Task: find the biaxial strain in its plane at which the ionisation energy of BSb (single layer) reaches 4.57 eV within 0.01 eV, using PBEsol calculations in ABINIT 10.8.3. Only the settings -1, 0, +1 and +2 % are available for runs.

The first run, at -1 %, gives 4.51 eV.

Since the first run, at an end setting, already gave a value that is too low, only one side is left. Next: 0 %, giving 4.57 eV. The result is close enough to 4.57 eV, so the search is complete after two runs.